### Crystals of three elements: screening by volume per atom

Which of 9 crystals of three elements has a volume per atom of 11.34 Å³, within 0.50 Å³? To answer this, the volume per atom is computed for each candidate in turn, with PBE in VASP 6.6.1.

The mean atomic mass of each candidate is already known and is listed below.

```
candidate	structure	mean atomic mass (u)
Ta3SnO4	Pm-3m	91
CsZn4Mo	P-6m2	82
TbCu2C	P4/mmm	75
MgCd5Se6	P4/mmm	88
InSb2As3	R-3m	97
ZnSnN2	Pmc2_1	53
LiNb3P	Pm-3m	63
WSi3C2	Cmmm	49
IrSi2Ge2	Immm	79
```

In selecting candidates, use was made of the observation that crystals of three elements with a higher mean atomic mass mostly have a larger volume per atom, according to earlier results.

For the first candidate, ZnSnN2, the volume per atom comes out as 13.91 Å³. The result lies above the target, so WSi3C2, whose mean atomic mass is lower at 49 u, is calculated next. It yields 11.24 Å³. Its value lies within the tolerance, and it is thus the crystal sought.